## Finding the biaxial strain in the (0001) plane that gives AlBN2 (P3m1) a set volume per atom

Using LAK in VASP, we searched for the biaxial strain in the (0001) plane giving a volume per atom of 7.974 Å³ for AlBN2 (P3m1), to within 0.030 Å³. The search was limited to the settings for which runs were possible, namely -3.6, -2.4, -1.2 and 0 %.

The search began at 0 %, with a result of 8.308 Å³. The value was too high. Since stretching a crystal usually gives it more volume, the next run used −2.4 %, which gave 7.974 Å³. It was within the tolerance, so the search stopped there.